Of 9 crystals of space group Fd-3m, which reaches a Fermi velocity of 6.36 ×10⁵ m/s (tolerance 0.20 ×10⁵ m/s)? Each candidate is calculated in turn with PBE in VASP. Known volume per atom per candidate, taken from previous calculations:

```
candidate  volume per atom (Å³)
LiCd                     19.147
NaIn                     25.957
NaTl                     28.333
NaSb                     28.215
LiZn                     14.668
MgZn                     18.008
ZnAu                     16.519
NaAg                     21.827
NaAu                     20.545
```

For crystals of space group Fd-3m, volume per atom and Fermi velocity have mostly moved in opposite directions in earlier results: a larger volume per atom, a lower Fermi velocity. Candidates are picked accordingly.

For MgZn, calculated first, the result is 12.21 ×10⁵ m/s. A larger volume per atom should lower the result. Candidate NaSb (28.215 Å³) gives 4.85 ×10⁵ m/s. Linear estimate from the last two results: volume per atom about 26.121 Å³. Closest remaining candidate NaIn (25.957 Å³) gives 7.45 ×10⁵ m/s. Search ended without a match after three runs. From the results so far and the search rule, the wanted crystal should have a volume per atom between 25.957 Å³ and 28.215 Å³, but no untried candidate falls in that range. Closest result: NaIn, at 7.45 ×10⁵ m/s.